### Finding the biaxial strain in the (010) plane that gives Si15Ge (Amm2) the wanted mean nearest-neighbour distance

At which biaxial strain in the (010) plane does the mean nearest-neighbour distance of Si15Ge (Amm2) come to 2.333 Å, within 0.002 Å? We answer this with Tersoff calculations in LAMMPS. Calculations are only available at the following settings: -2.4, -1.6, -0.8 and 0 %.

To begin with, we calculate at 0 % and get 2.354 Å.

So far the result is too high. We know that stretching a crystal usually moves its atoms apart, and that points the search toward -0.8 %. The run with -0.8 % gave 2.345 Å.

A straight line through the last two runs reaches the target at about -1.87 %. The nearest available setting is -1.6 %, which gives 2.333 Å.

With that, the result is within the tolerance and the search is done.